The search covers 9 crystals of space group R3, of which one with a transverse speed of sound of 2.87 km/s, to within 0.10 km/s, is required. Each candidate is calculated individually with PET-OMat-S in UPET.

Earlier calculations provide the mean nearest-neighbour distance for every candidate, as given in the following table.

| candidate | mean nearest-neighbour distance (Å) |
|---|---|
| Pd4Se7S | 2.45 |
| ScAl5N6 | 1.92 |
| Ge3Sn3N8 | 1.91 |
| Li2TaPO6 | 1.80 |
| ScBBi2O6 | 1.82 |
| Ru4SiGe3 | 2.44 |
| VIn3O6 | 2.10 |
| Al4CoPt3 | 2.51 |
| ZrFe2PbO6 | 2.06 |

The choice is guided by a trend in earlier results for crystals of space group R3: those with a larger mean nearest-neighbour distance mostly show a lower transverse speed of sound. The first calculation, for Li2TaPO6, gives a transverse speed of sound of 4.76 km/s. This result is too high, so a crystal with a larger mean nearest-neighbour distance is taken next: VIn3O6, with a mean nearest-neighbour distance of 2.10 Å. It gives 3.02 km/s. Being too high, this value points to a crystal with a larger mean nearest-neighbour distance. Ru4SiGe3, with 2.44 Å, is calculated next and gives 2.80 km/s. Accordingly, this is the crystal that was looked for, and no further candidates need be examined.